**Search among crystals that contain arsenic for a target bulk modulus**

This report tracks a search among 9 crystals that contain arsenic for a bulk modulus of 65.58 GPa within 3.00 GPa, using MACE-MPA-0 in MACE 0.3.16, one candidate per run. For each candidate, the mean nearest-neighbour distance from earlier calculations is listed below.

```
candidate             mean nearest-neighbour distance (Å)
CsNa2As (Heusler)                                   3.339
Al2GaIn2As5 (C2)                                    2.520
GaIn4Sb4As (Cm)                                     2.726
Ga6As5P (P3m1)                                      2.459
Al2B3As5 (C2)                                       2.182
Li3InMo2As2O14 (P-1)                                1.821
Ni4BiAs3 (Pmm2)                                     2.464
Al4Bi3AsO12 (R3m)                                   1.922
GaIn2As2P (Imm2)                                    2.513
```

Among crystals that contain arsenic, a larger mean nearest-neighbour distance has mostly gone with a lower bulk modulus in earlier results, and the choice follows this.

Ga6As5P comes first and gives 70.06 GPa.

Too high. We move to a larger mean nearest-neighbour distance and take Al2GaIn2As5 (2.520 Å), which gives 62.79 GPa.

With the target, 65.58 GPa, met, this is the crystal sought. The search ends after two runs.